In this exercise, we search 14 crystals of four elements for one with a minimum direct gap of 3.6 eV, to within 0.1 eV. Each candidate is calculated separately with PW91 in GPAW 26.7.0. All calculations start from structures relaxed beforehand with PBE. For every candidate, the mean atomic mass is known in advance. Here are the values:

| candidate | mean atomic mass (u) |
|---|---|
| MgZn2CdO4 (Pm) | 41.43 |
| K2Pb2SbP (P3m1) | 107.55 |
| Mg2ZnCdO4 (P4/mmm) | 36.30 |
| LuAlGa2O6 (R3) | 43.74 |
| Ti2SnPb3O9 (P-3m1) | 65.34 |
| NaAlMo2O8 (P2) | 30.82 |
| Ge3SnSe2S2 (Imm2) | 69.83 |
| NaTi2BiO6 (P4mm) | 42.37 |
| InGe2SbTe5 (Cm) | 113.32 |
| Li2AlGaO4 (C2/m) | 21.82 |
| AlGa4InN6 (P3m1) | 42.06 |
| Li3SbAs2O6 (C2/m) | 32.37 |
| KLaHf2O6 (Fm-3m) | 63.10 |
| Li16Ta2N8O (R-3) | 22.26 |

We pick candidates with one trend in mind. In earlier results for crystals of four elements, a higher mean atomic mass mostly came with a smaller minimum direct gap.

We start with Li3SbAs2O6. Its minimum direct gap is 0.7 eV.

The result is below the target. We therefore pick a crystal with a lower mean atomic mass, Li2AlGaO4 (21.82 u), and get 4.7 eV.

A straight line through the last two results puts the target at a mean atomic mass of about 24.72 u. Of the remaining candidates, Li16Ta2N8O (22.26 u) comes nearest, and it gives 3.5 eV.

At 3.5 eV, the result for Li16Ta2N8O meets the target of 3.6 eV. In total, three runs were made.